This search looks for the thickness of a film with (110) faces that brings the density of states near the Fermi level of Al5CoNi4 (P4/m) to 0.574 states/eV per atom. A deviation of up to 0.005 states/eV per atom is accepted. All runs use PBE in the unnamed plane-wave code. Only the settings 4.6, 9.1, 13.7 and 18.3 Å were available for the runs.

At 18.3 Å, the calculation yields 0.546 states/eV per atom.

Since the first setting lies at one end of the range, a result that is too low leaves only one side open. The search moves to 13.7 Å. This run gives 0.552 states/eV per atom.

The target has not yet been reached in this direction. We go on to 9.1 Å. The result is 0.571 states/eV per atom.

The tolerance is met, and the search stops after three runs.